**Locating the biaxial strain in the (0001) plane that sets the mean nearest-neighbour distance of MnFe2Ni9 (P-3m1)**

Calculations with MEAM in LAMMPS were used to find the biaxial strain in the (0001) plane at which MnFe2Ni9 (P-3m1) has a mean nearest-neighbour distance of 2.4912 Å, within 0.0005 Å. The calculations are limited to 0, +1.5, +3 and +4.5 %.

The starting point was 0 %, which gave 2.4951 Å.
The search began at an extreme setting. That run gave a value above the target. All remaining candidates therefore lie on one side. The next run, at +1.5 %, gives 2.4915 Å.
This lies within the tolerance of the target value. No further runs are needed.